**Crystals of four elements: picking a crystal with the desired minimum direct gap**

The question is which of these 11 crystals of four elements has a minimum direct gap of 1.074 eV, within 0.070 eV. The minimum direct gap is calculated with PBE+D3 in CP2K, one candidate at a time. These runs start from structures that had already been relaxed with PBE. The mean atomic mass is already known for every candidate and is listed below.

| candidate | mean atomic mass (u) |
|---|---|
| AlGa3As2P2 (Pmm2) | 55.99 |
| Mg2Zn5Te6S (R3m) | 83.80 |
| ZnHgSnTe3 (P3m1) | 127.91 |
| Al2Ga2InSb5 (Imm2) | 91.70 |
| KLiH2O2 (Pm) | 13.34 |
| Al3Ga2As2P3 (R3m) | 46.32 |
| Al3Ga2InN6 (Cm) | 34.94 |
| Al2B3PN4 (Imm2) | 17.34 |
| Cs2ZnPbBr6 (I4/m) | 101.78 |
| LiGaAsI (R3m) | 69.62 |
| AlGa3In2N6 (P3m1) | 45.82 |

The choice follows a trend seen in earlier results for crystals of four elements: those with a higher mean atomic mass mostly have a smaller minimum direct gap.

For Mg2Zn5Te6S, the first candidate, the result is 0.670 eV. Too low. The next candidate is LiGaAsI, whose mean atomic mass is lower at 69.62 u, and it gives 0.669 eV. This run on LiGaAsI did not follow the expected trend, so the mean atomic mass is not the only thing that counts. The search continues. To bring the value up, the next candidate has a lower mean atomic mass: Al3Ga2As2P3 (46.32 u). The result is 1.187 eV. Linearly, the last two results point to a mean atomic mass near 51.40 u. The next candidate is AlGa3As2P2, whose mean atomic mass of 55.99 u is nearest, and it gives 1.072 eV. This is close enough to 1.074 eV, and the search ends here after four runs.